**Setting the share of Sn replaced by Zr to hit a target longitudinal speed of sound for SnO2 (Pa-3)**

The question was which share of Sn replaced by Zr brings the longitudinal speed of sound of SnO2 (Pa-3) to 8.0 km/s, give or take 0.1 km/s. I answered it with PBEsol runs in VASP 6.6.1. The calculations can only be done at 0, 25, 50, 75 and 100 %, so those are the values to pick from.

The starting point was 0 %, which gave 6.9 km/s. The first run used a setting at one end of the range, and its value was too low. So only settings on one side are left. Next I tried 50 %. It gives 7.3 km/s.

Right direction, not far enough. I moved on to 100 %, and got 8.0 km/s. This lies within the tolerance of the target. The search took three runs.